For CoNi7Si3Ge (Pm), the strain along [001] under uniaxial stress giving a volume per atom of 11.120 Å³, within 0.005 Å³, was sought. The runs used PET-OMat-S in UPET. Runs were available for -1.2, 0, +1.2 and +2.4 %, and only for these.

A first run was made at 0 %. It gave 11.151 Å³. The result up to this point was too high, and stretching a crystal usually gives it more volume. The search accordingly moved to −1.2 %, where the value was 11.117 Å³. This lay close enough to 11.120 Å³, and the search was ended after two runs.